## A worked search: band gap across crystals that contain arsenic

We have 8 crystals that contain arsenic. We want one with a band gap of 0.21 eV, give or take 0.03 eV. Each candidate is calculated in turn, using LDA in FLEUR. The crystal structures were relaxed beforehand, with PBE.

The mean atomic mass needs no new calculation. Here are the known values for all candidates.

```json
[
  {"candidate": "Li3As", "structure": "Fm-3m", "mean atomic mass (u)": 23.94},
  {"candidate": "GaAs", "structure": "Pa-3", "mean atomic mass (u)": 72.32},
  {"candidate": "InAs", "structure": "zinc blende", "mean atomic mass (u)": 94.87},
  {"candidate": "Li2Zn2AsP", "structure": "R3m", "mean atomic mass (u)": 41.76},
  {"candidate": "Al2AsN", "structure": "P-4m2", "mean atomic mass (u)": 35.72},
  {"candidate": "InAs", "structure": "Pa-3", "mean atomic mass (u)": 94.87},
  {"candidate": "AlAs", "structure": "Pa-3", "mean atomic mass (u)": 50.95},
  {"candidate": "Al2Ga2SbAs3", "structure": "Cm", "mean atomic mass (u)": 67.49}
]
```

Here a rule from crystals that contain arsenic helps. As the mean atomic mass goes up, the band gap mostly goes down in these crystals. We choose accordingly.

We begin with GaAs. Its calculated band gap is 0.00 eV. With the result below the target, the search moved to AlAs, whose mean atomic mass is lower at 50.95 u, and obtained 0.22 eV. This crystal meets the target, 0.21 eV, and we stop after two runs.